We seek the thickness of a film with (11-20) faces at which the density of states near the Fermi level of TaN (WC type) reaches 0.550 states/eV per atom within 0.007 states/eV per atom, using calculations with PBE in VASP. Computations were restricted to 5.9, 7.4, 8.9 and 10.3 Å.

The calculation at 10.3 Å comes first and gives 0.442 states/eV per atom.

The first run, at the limit of the available settings, gave too low a value. Only the settings on one side are left, and 7.4 Å is tried next: 0.548 states/eV per atom. This meets the target within tolerance, which ends the search.